Search over biaxial strain in the (10-10) plane for the strain normal to the plane of BaSi2 (CdI2 type)

The biaxial strain in the (10-10) plane at which BaSi2 (CdI2 type) has a strain normal to the plane of 0.970 % (tolerance 0.100 %) is determined from a series of r2SCAN+rVV10+SOC calculations with the unnamed code. Calculations are available only at -1.5, -0.75, +0.75 and +1.5 %.

The search begins at -0.75 % with a result of 0.506 %. It is known that a crystal that is stretched in a plane usually gets thinner across it. As the value so far is too low, the search continued with -1.5 %. The result was 0.988 %.

This meets the target within the tolerance. No further runs were made. An interpolated estimate of the setting for exactly 0.970 % is -1.472 %.